The transverse strain of HfMoO5 (Pm) is to be brought to -0.7 % (tolerance 0.1 %) by varying the strain along [100] under uniaxial stress. Each run uses PBE in VASP 6.6.1. Available settings for the runs: -3, -1.5, +1.5 and +3 %. No other values can be run.

At -1.5 % the first run gives 0.4 %.
Current value: too high. Since a crystal that is stretched in one direction usually shrinks across it, the next setting is +3 %. Result: -0.7 %.
That meets the target -0.7 % within tolerance. Search stopped after two runs.